### Setting the minimum direct gap of Te (P3_121) by variation of biaxial strain in the (0001) plane

Task: find the biaxial strain in the (0001) plane at which Te (P3_121) has a minimum direct gap of 0.449 eV (tolerance 0.009 eV). Calculations are run with r2SCAN in GPAW 26.7.0. The available settings are limited to -1, -0.5, 0, +0.5 and +1 %.

The first run is made at 0 %. Result: 0.528 eV.

Too high, but one run does not show which way to go. At -1 %, 0.443 eV is obtained.

This is within the tolerance, and the search ends.

Interpolation between the runs puts the exact value of 0.449 eV at about -0.929 %.